**Which of the crystals that contain tantalum has the wanted formation energy**

Among 12 crystals that contain tantalum, we search for a formation energy of -3.292 eV/atom, with a tolerance of 0.100 eV/atom. The formation energy is calculated for one candidate after another, with PBEsol in GPAW 26.7.0.

We already have the mean nearest-neighbour distance for each candidate from earlier calculations. Here they are.

| candidate | mean nearest-neighbour distance (Å) |
|---|---|
| ZrTa2IrSi4 (Pm) | 2.50 |
| ZrTaC (R3m) | 2.20 |
| TaWN (P3m1) | 2.13 |
| TaP2 (C2/m) | 2.45 |
| LuTaO4 (C2/c) | 1.96 |
| TaCd2 (Cmmm) | 2.86 |
| Ta2Si (CdI2 type) | 2.56 |
| K2TaSbO6 (Fm-3m) | 2.15 |
| Ti2TaC3 (P-6m2) | 2.09 |
| TaMo2B6 (P6/mmm) | 1.98 |
| Ta3Si3Ge5C (P3m1) | 2.33 |
| TiTaAl3Co (Amm2) | 2.63 |

The choice was guided by earlier results for crystals that contain tantalum. In that group, those with a larger mean nearest-neighbour distance mostly have a higher formation energy. For K2TaSbO6, the first candidate, we get -2.187 eV/atom. That value is too high. We move to a smaller mean nearest-neighbour distance and take LuTaO4, whose mean nearest-neighbour distance is 1.96 Å. The result is -3.265 eV/atom. This result is within the tolerance, so the search is over. This is the crystal we wanted.